Adjustment of the density of AlIn3As3N (P3m1) through the biaxial strain in the (0001) plane

The biaxial strain in the (0001) plane at which the density of AlIn3As3N (P3m1) reaches 5.086 g/cm³, within 0.010 g/cm³, is determined from calculations with PET-OMat-S in UPET. The settings accessible to the calculations are restricted to -1.2, 0, +1.2 and +2.4 %.

The initial run is performed at 0 % and gives 5.181 g/cm³. It is known that stretching a crystal usually lowers its density. With the value so far too high, +2.4 % was therefore calculated next, giving 5.008 g/cm³.

Assuming a linear dependence between the last two points, the target would be reached at about +1.3 %. At +1.2 %, the nearest setting available, 5.093 g/cm³ is obtained. This is within the tolerance of the target, 5.086 g/cm³, and the search was ended after three runs.